## Finding a crystal of the right ionisation energy among films with (11-20) faces that contain oxygen

Among 13 films with (11-20) faces that contain oxygen, we look for one whose ionisation energy is 4.79 eV, allowing 0.10 eV. Each candidate's ionisation energy is calculated in turn using PBE in Quantum ESPRESSO 7.5.

The following table gives the mean nearest-neighbour distance of every candidate, as found in earlier calculations.

| candidate | crystal structure | film | mean nearest-neighbour distance (Å) |
|---|---|---|---|
| YScO3(11-20) | P3m1 | 3.5 Å | 2.0190 |
| LaInCu2O4(11-20) | – | 8 Å, In at the surface | 1.9350 |
| RbLaO2(11-20) | R-3m | 7.5 Å | 2.4131 |
| AlInCdO4(11-20) | R3m | 8.4 Å | 1.9850 |
| MgZnCdO3(11-20) | P3m1 | 4.7 Å | 1.9452 |
| ZnCdO2(11-20) | R3m | 5.1 Å | 1.9685 |
| GaCuO2(11-20) | P6_3/mmc | 7.6 Å | 1.8778 |
| LaAuO2(11-20) | R-3m | 5.8 Å | 2.0876 |
| Cs2O(11-20) | R-3m | 10.7 Å | 2.6999 |
| LaAgO2(11-20) | R-3m | 3.8 Å | 2.0786 |
| AlBiO3(11-20) | R3c | 5.4 Å | 1.8965 |
| LaCuSO(11-20) | P-6m2 | 8.0 Å | 2.1964 |
| AlInHgO4(11-20) | R3m | 6.7 Å | 1.9340 |

To decide which candidate to try, we rely on earlier results for films with (11-20) faces that contain oxygen, in which those with a larger mean nearest-neighbour distance mostly have a lower ionisation energy.

Beginning with AlBiO3(11-20), we find an ionisation energy of 5.09 eV.

The value is too high. A larger mean nearest-neighbour distance should help, so we take MgZnCdO3(11-20), whose mean nearest-neighbour distance is 1.9452 Å, and obtain 5.38 eV.

The result for MgZnCdO3(11-20) moved away from the target, against the rule of thumb, so the mean nearest-neighbour distance is not all that counts. The search continues nonetheless. Since the result is above the target, we turn to a crystal with a larger mean nearest-neighbour distance, namely LaAgO2(11-20) (2.0786 Å). It gives 4.74 eV.

We have therefore found the crystal in question and can stop here.